**Finding the biaxial strain in its plane that gives TaMoTeSe3 (single layer) the right film height**

The question is which biaxial strain in its plane gives TaMoTeSe3 (single layer) a film height of 3.58 Å, within a tolerance of 0.01 Å. Each step is a calculation with r2SCAN, carried out in GPAW. Because runs can only be performed at -2, -1, 0, +1 and +2 %, the question comes down to choosing among these settings.

At 0 %, the opening run comes out at 3.52 Å. This result is below the target, and one run alone cannot show which way the setting should move, so the next run is made at +1 %, giving 3.49 Å.

A straight line through the last two runs reaches the target at about −2.0 %. The nearest available setting is −2 %, which gives 3.58 Å. That falls inside the tolerance, which brings the search to a close.